Calculations with PET-OMat-S in UPET were used to determine at which biaxial strain in the (001) plane the volume per atom of Ti3Cu4 (I4/mmm) came to 13.652 Å³, within 0.030 Å³. Runs were possible at -2.4, -1.2, 0, +1.2 and +2.4 % and at no intermediate or further settings.

Starting at 0 %, the first result was 13.960 Å³. The value so far was too high. Since stretching a crystal usually gives it more volume, the next run used -1.2 %, which gave 13.799 Å³.

Drawing a straight line through the last two results placed the target near -2.3 %. The closest setting available was -2.4 %, and it gave 13.666 Å³. This was within the tolerance, and the search ended there.